The question is what pressure brings the lattice parameter c of AlGa3P4 (Amm2) to 10.7505 Å, give or take 0.0100 Å. It is settled by LDA calculations in GPAW. Calculations are limited to 0, 1.5, 3, 4.5 and 6 GPa.

At 1.5 GPa, the first calculation gives 10.8078 Å. The value so far is too high. Since pressure usually shortens the lattice parameters, the next setting is 3 GPa, on the side this points to. It gives 10.7544 Å. This is close enough, and the search ends.